Calculations (PBEsol, Quantum ESPRESSO) are used to find at which biaxial strain in the (100) plane the minimum direct gap of GaCuW2O8 (P2) equals 0.569 eV, to within 0.005 eV. No settings other than -1.5, -0.75, 0, +0.75 and +1.5 % can be run.

The search begins at 0 %, which gives 0.592 eV. Too high, but one run does not show which way to go. At -1.5 %, 0.645 eV is obtained. By a straight line through the two latest results, the target lies at about +0.65 %. The run at +0.75 %, nearest to it, gives 0.566 eV. The value is within the tolerance, and the search was stopped here, after three runs.